Screening sheets that contain tellurium for a target interlayer binding energy

This memo covers a search through 12 sheets that contain tellurium for an interlayer binding energy of 0.6064 J/m², with a tolerance of 0.0100 J/m². I run PBE+D3(BJ) calculations in GPAW on one candidate at a time. The candidates and their layer spacings, taken from earlier calculations, are listed below.

<table>
<tr><th>candidate</th><th>form</th><th>layer spacing (Å)</th></tr>
<tr><td>SnTe2</td><td>turned 180°, Te over Te</td><td>7.4174</td></tr>
<tr><td>TaTeS</td><td>turned 180°, S over Te</td><td>6.8786</td></tr>
<tr><td>InSbTeSe2</td><td>parallel, Te over Se</td><td>10.3739</td></tr>
<tr><td>MoTeS</td><td>turned 180°, Te over Mo</td><td>6.4349</td></tr>
<tr><td>BiSbTeSe2</td><td>turned 180°, Se over Sb</td><td>9.8242</td></tr>
<tr><td>WTeS</td><td>parallel, S over W</td><td>6.4225</td></tr>
<tr><td>GaTe</td><td>parallel, Te over Te</td><td>9.1257</td></tr>
<tr><td>ScInTe2S</td><td>parallel, S over Te</td><td>10.1988</td></tr>
<tr><td>Sb2Te2Se</td><td>turned 180°, Se over Te</td><td>10.8981</td></tr>
<tr><td>In2Te3</td><td>parallel, Te over In</td><td>9.7322</td></tr>
<tr><td>HfTe2</td><td>parallel, Te over Te</td><td>7.3674</td></tr>
<tr><td>Y2Te2Se</td><td>turned 180°, Te over Y</td><td>10.0995</td></tr>
</table>

Earlier results for sheets that contain tellurium show that those with a larger layer spacing mostly have a lower interlayer binding energy. This relation guides the choice among the candidates.

Starting with InSbTeSe2, I obtain an interlayer binding energy of 0.2502 J/m².

Since the result is below the target, I picked a crystal with a smaller layer spacing: WTeS, at 6.4225 Å. It gives 0.6023 J/m².

This crystal meets the criterion, so I stopped after two runs.